Among 15 crystals of three elements, a crystal with a minimum direct gap of 2.36 eV (tolerance 0.20 eV) is sought. Each candidate is calculated separately with optB88-vdW in VASP 6.6.1. Structural relaxation was performed separately, with r2SCAN.

Candidates and their known mean atomic mass:

| candidate | mean atomic mass (u) |
|---|---|
| MgSiAs2 (I-42d) | 50.6 |
| GaBO3 (R-3c) | 25.7 |
| Ga3In2N5 (I-4m2) | 50.9 |
| MgZn3O4 (Cmmm) | 35.6 |
| MgZn2Te3 (Cmc2_1) | 89.6 |
| AlBO3 (R-3c) | 17.2 |
| Al5As3P2 (R3m) | 42.2 |
| HfSn3O8 (C2/m) | 55.2 |
| InBO3 (R-3c) | 34.7 |
| CaWO4 (I4_1/a) | 48.0 |
| Hf3TiO8 (P-4m2) | 59.3 |
| TiSiO4 (C2) | 23.3 |
| CdPbTe2 (Pmc2_1) | 143.7 |
| Ca3MgO4 (Cmmm) | 26.1 |
| Rb2GeF6 (Fm-3m) | 39.7 |

Earlier results for crystals of three elements show that those with a higher mean atomic mass mostly have a smaller minimum direct gap. This guides the choice of candidates.

1. Candidate 1: Rb2GeF6. Calculated minimum direct gap: 6.32 eV.
2. The value is too high. MgZn2Te3, with its higher mean atomic mass of 89.6 u, is calculated next and yields 1.43 eV.
3. To raise the result, HfSn3O8 is chosen, whose mean atomic mass is lower (55.2 u). Its value is 2.05 eV.
4. Below target. Selecting a lower mean atomic mass: MgSiAs2, mean atomic mass 50.6 u, result 1.27 eV.
5. Contrary to the guiding assumption, MgSiAs2 gives a value further from the target. Mean atomic mass alone does not account for the result. Further candidates are calculated. Since the value falls short of the target, the search moves to a lower mean atomic mass. Al5As3P2, at 42.2 u, gives 2.22 eV.

This is the crystal that was looked for. No further candidates are examined.